Which of 8 crystals with the half-Heusler structure has a Fermi velocity of 5.6 ×10⁵ m/s, within 0.3 ×10⁵ m/s? The Fermi velocity is calculated for one candidate at a time with LDA in SIESTA 5.4.2.

Earlier calculations provide the mean nearest-neighbour distance of every candidate. The table shows them.

```
candidate  mean nearest-neighbour distance (Å)
AlNiCu                                    2.36
CdCuSb                                    2.68
CdAuSb                                    2.81
NbNiSi                                    2.42
LiMgSn                                    2.74
CdAgSb                                    2.80
NbCoSb                                    2.55
InIrP                                     2.61
```

For crystals with the half-Heusler structure, earlier results link mean nearest-neighbour distance and Fermi velocity. A larger mean nearest-neighbour distance usually comes with a higher Fermi velocity. The next candidate is chosen on this basis.

The first calculation, for NbCoSb, gives 2.2 ×10⁵ m/s.

That is too low. The next candidate has a larger mean nearest-neighbour distance. It is LiMgSn, at 2.74 Å, and it gives 8.5 ×10⁵ m/s.

Joining the last two results with a straight line gives a target mean nearest-neighbour distance of about 2.65 Å. Next is CdCuSb, the closest left at 2.68 Å. It gives 9.0 ×10⁵ m/s.

The result for CdCuSb moved away from the target, against the rule of thumb. So the mean nearest-neighbour distance is not all that counts. The search goes on. Since the value is above the target, InIrP is chosen next for its smaller mean nearest-neighbour distance of 2.61 Å. It yields 5.8 ×10⁵ m/s.

The target is met by InIrP, with 5.8 ×10⁵ m/s, after four runs.